Candidates are calculated one after another until one has a density of states near the Fermi level of 0.33 states/eV per atom, within 0.02 states/eV per atom. The pool holds 13 crystals that contain tungsten. The method is PBEsol in VASP.

Earlier calculations provide the mean nearest-neighbour distance for all candidates. The table gives them.

| candidate | structure | mean nearest-neighbour distance (Å) |
|---|---|---|
| TaW2Mo3 | Cmm2 | 2.7101 |
| NbWMo | I4mm | 2.7347 |
| W2Ge3C5 | I-4m2 | 1.9853 |
| ReWO6 | P4/mmm | 1.8839 |
| NbW2 | P-3m1 | 2.7560 |
| TaW2Mo3 | P4/mmm | 2.7279 |
| WMoN3F3 | Cm | 1.8544 |
| WMoGe | I-4m2 | 2.5495 |
| Ba2CuWO6 | I4/mmm | 2.1313 |
| PtW | P4/mmm | 2.7102 |
| Ni4WMo | C2/m | 2.5224 |
| TiW | P3m1 | 2.7473 |
| TaWC2 | C2/m | 2.1548 |

Earlier results for crystals that contain tungsten show a trend. Those with a larger mean nearest-neighbour distance mostly have a higher density of states near the Fermi level. This guides the choice of candidate.

The first candidate is TaW2Mo3 (P4/mmm). Its density of states near the Fermi level comes out as 0.48 states/eV per atom.

The value is too high. The search moves to a smaller mean nearest-neighbour distance. For Ni4WMo, with 2.5224 Å, the result is 0.66 states/eV per atom.

The result for Ni4WMo moved away from the target. This runs against the rule of thumb. So the mean nearest-neighbour distance is not all that counts. The search goes on. Since the value is too high, we move to a smaller mean nearest-neighbour distance. The candidate is Ba2CuWO6 (2.1313 Å), which gives 0.13 states/eV per atom.

The result falls short. Next comes TaWC2, with a larger mean nearest-neighbour distance of 2.1548 Å. The calculation gives 0.34 states/eV per atom.

With this result the search is complete after four runs. This crystal is the answer.